### Finding a chosen Young's modulus among crystals that contain nitrogen

Using MACE 0.3.16 with MACE-MPA-0, candidates among 11 crystals that contain nitrogen are calculated one by one until one has a Young's modulus of 170.05 GPa, within 10.00 GPa. From previous calculations, the formation energy of each candidate is listed below.

```
candidate	structure	formation energy (eV/atom)
Ti4AlN5	R-3m	-1.6335
CdCN2	R-3m	-0.0108
TiNb3N4	Pm-3m	-1.1352
Y5GaN6	P-6m2	-1.3635
TaCrN2	Imm2	-0.7640
HfTi2N3	I4/mmm	-1.7838
Ga5InAs2N4	Cm	-0.1654
ZrMoN2	P6_3/mmc	-0.8015
NbVN2	Pmma	-0.9713
ZrHfTi2N4	P4/mmm	-1.7292
ZrTiCr2N4	P2/m	-1.0192
```

Earlier results for crystals that contain nitrogen show that those with a higher formation energy mostly have a lower Young's modulus. This guides the choice. Run 1 is ZrMoN2. Result: 349.15 GPa. To bring the value down, Ga5InAs2N4 is chosen (formation energy -0.1654 eV/atom, higher). Result: 88.31 GPa. The result is below target. Next comes TaCrN2, whose formation energy is lower at -0.7640 eV/atom, and it gives 332.71 GPa. Nothing found. The rule and the results so far put the wanted formation energy between -0.7640 eV/atom and -0.1654 eV/atom. No candidate left untried lies in that window. Nearest was Ga5InAs2N4, at 88.31 GPa.